## Search over biaxial strain in the (001) plane for the target density of Zn2TeS (P-4m2)

At which biaxial strain in the (001) plane does the density of Zn2TeS (P-4m2) come to 5.11 g/cm³, within 0.01 g/cm³? Calculations with PBEsol in Quantum ESPRESSO 7.5 answer this. Only the settings -1.5, 0, +1.5 and +3 % can be run.

The search starts at 0 %, which gives 5.17 g/cm³. Value so far: too high. Known behaviour: stretching a crystal usually lowers its density. Next setting: +3 %, result 5.06 g/cm³. From a straight line through the two latest results, the target falls at roughly +1.6 %. The closest available setting is +1.5 %. It yields 5.11 g/cm³. The target of 5.11 g/cm³ is met within tolerance, and the search stops here.